Calculations with HSE06, performed in the unnamed code for one candidate at a time, are used to find which of 8 crystals of space group I-42m that contain tellurium has an effective electron mass of 0.16 mₑ to within 0.01 mₑ. Earlier calculations provide the minimum direct gap for every candidate, as given in the following table.

| candidate | minimum direct gap (eV) |
|---|---|
| Zn2AlAuTe4 | 1.6 |
| Ca2GaAgTe4 | 2.2 |
| Zn2GaAgTe4 | 1.6 |
| GaAgHg2Te4 | 0.6 |
| Al2CuAgTe4 | 1.5 |
| Zn2AlAgTe4 | 2.0 |
| Cu2HgGeTe4 | 0.4 |
| NaZn2AlTe4 | 2.1 |

Earlier results for crystals of space group I-42m that contain tellurium show that those with a larger minimum direct gap mostly have a larger effective electron mass. This guides the choice of candidates.

Zn2AlAuTe4 is calculated first. Its effective electron mass is 0.11 mₑ.

Since the result is too low, the search moves to a larger minimum direct gap. The candidate Ca2GaAgTe4, whose minimum direct gap is 2.2 eV, gives 0.22 mₑ.

A linear estimate from the last two results places the target near a minimum direct gap of 1.9 eV. The nearest remaining candidate is Zn2AlAgTe4, with 2.0 eV, which yields 0.13 mₑ.

A linear estimate from the two latest results gives a minimum direct gap of approximately 2.1 eV. Of the candidates not yet calculated, NaZn2AlTe4 lies nearest at 2.1 eV, and it yields 0.16 mₑ.

The search among the crystals is therefore complete, with this crystal meeting the target of 0.16 mₑ.